We want to find the pressure at which AlB3N4 (P-6m2) has a lattice parameter a of 2.6780 Å, with a tolerance of 0.0008 Å. To do this, we run LDA calculations in Quantum ESPRESSO at several settings. The available settings are 0, 2, 4 and 6 GPa. Any answer therefore has to be one of these values.

To start, we try 0 GPa, which gives 2.6885 Å. The result so far is too high. Since pressure usually shortens the lattice parameters, the next setting should lie on the side that corrects this, so we ran 2 GPa, which gave 2.6829 Å. Drawing a straight line through the last two results, we expect the target near 3.8 GPa. We take the closest setting we can, 4 GPa, and get 2.6779 Å. That is close enough to the target of 2.6780 Å, and no further runs were needed. In total the search took three runs.